For Li2TiPbO4 (I-4m2), which pressure gives a band gap of 0.54 eV within 0.01 eV? Calculations with LDA+U in SIESTA decide. The admissible settings are 0, 2, 4 and 6 GPa, and no others.

Starting at 6 GPa: 0.41 eV.

The starting setting was at one end of the range, and it fell short. Hence only settings on the opposite side are left, and 2 GPa is tried next, giving 0.54 eV. That meets the target: 2 GPa, with 0.54 eV, after two runs.